The question is which pressure gives HfTiVO6 (P3m1) a lattice parameter c of 8.14 Å, with a tolerance of 0.01 Å. LDA calculations in VASP settle it. The available settings are 0, 5, 10 and 15 GPa. No other setting can be run.

First, 0 GPa: the run gives 8.21 Å. It is known that pressure usually shortens the lattice parameters. Because the current value is too high, the next run used 5 GPa and obtained 8.16 Å.

The result moved the right way, though not far enough. At 10 GPa, the next run gives 8.11 Å. No available setting meets the tolerance. The target of 8.14 Å falls between the results of the adjacent settings 5 GPa and 10 GPa, with 5 GPa the closer at 8.16 Å. By linear interpolation the target would be reached at about 7.0 GPa.